Out of 13 crystals of 5 elements, I want one whose bulk modulus comes to 129.6 GPa within 4.0 GPa. The calculations use PBEsol in the unnamed code, and I do them for one candidate at a time.

From earlier calculations I already have the mean nearest-neighbour distance of every candidate. They are listed here.

| candidate | structure | mean nearest-neighbour distance (Å) |
|---|---|---|
| Sn3Pb3TeSe2S3 | Cm | 2.897 |
| MgAg2GeSe2S2 | Fmm2 | 2.370 |
| MgAg2SnTe3S | Cc | 2.579 |
| YMgGaSnN4 | Pm | 2.042 |
| SrCa5GeSnO2 | Amm2 | 2.564 |
| Hf6Ta2Si2GeC | C2 | 2.603 |
| Al2Ga3InAs2N4 | P1 | 2.038 |
| Sc3ZnGaCdO8 | R3m | 2.035 |
| ZnCu2PbSe2S2 | Fmm2 | 2.351 |
| AlGaCuAgTe4 | I-4 | 2.588 |
| AlGaIn2Cd2O8 | R3m | 2.016 |
| Mg2Zn2SiGeS8 | C2/m | 2.356 |
| BaScAlB2O7 | R3 | 1.580 |

Earlier results for crystals of 5 elements show that those with a larger mean nearest-neighbour distance mostly have a lower bulk modulus. This relation guides the choice among the candidates.

First run: AlGaCuAgTe4, giving 53.3 GPa. Below the target, so next comes AlGaIn2Cd2O8, whose mean nearest-neighbour distance is smaller at 2.016 Å. It gives 158.9 GPa. The straight line through the last two results meets the target near a mean nearest-neighbour distance of 2.175 Å, so I ran YMgGaSnN4, whose mean nearest-neighbour distance of 2.042 Å is the closest left. It gives 129.3 GPa. This crystal meets the criterion, so I stopped after three runs.